Among 10 crystals that contain zinc, we look for a minimum direct gap of 6.51 eV, within 0.20 eV. Calculations with GLLB-SC in GPAW 26.7.0 handle one candidate at a time. These calculations start from structures relaxed with r2SCAN.

We already know the mean atomic mass of all candidates. Here it is:

<table>
<tr><th>candidate</th><th>mean atomic mass (u)</th></tr>
<tr><td>ZnCdSn2O6 (R3)</td><td>51.1</td></tr>
<tr><td>CaZnF4 (I4_1/a)</td><td>30.2</td></tr>
<tr><td>ZnHgSeS (R3m)</td><td>94.3</td></tr>
<tr><td>ZnS (P6_3mc)</td><td>48.7</td></tr>
<tr><td>MgSc4ZnO8 (F-43m)</td><td>28.4</td></tr>
<tr><td>ZrZnN2 (P3m1)</td><td>46.2</td></tr>
<tr><td>ZnH8Br2N4 (C2/m)</td><td>19.3</td></tr>
<tr><td>ZnAlGaS4 (I-4)</td><td>41.5</td></tr>
<tr><td>Zn2GaIn3O8 (R-3m)</td><td>48.1</td></tr>
<tr><td>Zn2SeS (P-4m2)</td><td>60.4</td></tr>
</table>

Earlier results for crystals that contain zinc show a pattern. Those with a higher mean atomic mass mostly have a smaller minimum direct gap. That helps steer the search.

1. First up is ZnCdSn2O6, with a result of 3.20 eV.
2. The result is too low. The next pick is ZnH8Br2N4, with a lower mean atomic mass of 19.3 u. It returns 7.35 eV.
3. A straight line through the last two results puts the target at a mean atomic mass of about 25.7 u. Of the candidates left, MgSc4ZnO8 comes nearest, at 28.4 u. It gives 6.55 eV.

That makes this crystal the answer. It took three runs to find it.